Locating a wanted lattice parameter a among crystals of space group P-3m1 that contain sulfur

Among 9 crystals of space group P-3m1 that contain sulfur, the search is for a crystal with a lattice parameter a of 4.442 Å, within 0.030 Å, and the candidates are taken one by one and calculated with PBE using the unnamed plane-wave code.

The mean atomic mass of each candidate is already known and is listed in the table below.

```
candidate  mean atomic mass (u)
MgCu2SiS4                    38
Ge3TeS2                      68
Cd2PbSe2S                   104
Pb3TeS2                     136
Cd3TeS2                      88
Pb3Te2S                     151
Sn3TeS2                      91
MgCu2SnS4                    50
Zn4HgSnS6                    64
```

The choice of candidates is guided by earlier results for crystals of space group P-3m1 that contain sulfur, in which the lattice parameter a is mostly larger where the mean atomic mass is higher.

The first candidate is MgCu2SiS4, and its lattice parameter a is calculated to be 3.590 Å.

With the value too low, the next choice is Pb3TeS2, which has a higher mean atomic mass of 136 u and gives 4.376 Å.

A linear estimate from the two latest results gives a mean atomic mass of about 144 u for the target, and Pb3Te2S, which at 151 u comes nearest among the remaining crystals, gives 4.509 Å.

After three runs, the search ends without a match. Taken together with the rule that guided the selection, the results so far place the wanted crystal at a mean atomic mass between 136 u and 151 u, yet none of the candidates still untried falls within that interval. The closest result obtained was that of Pb3TeS2, at 4.376 Å.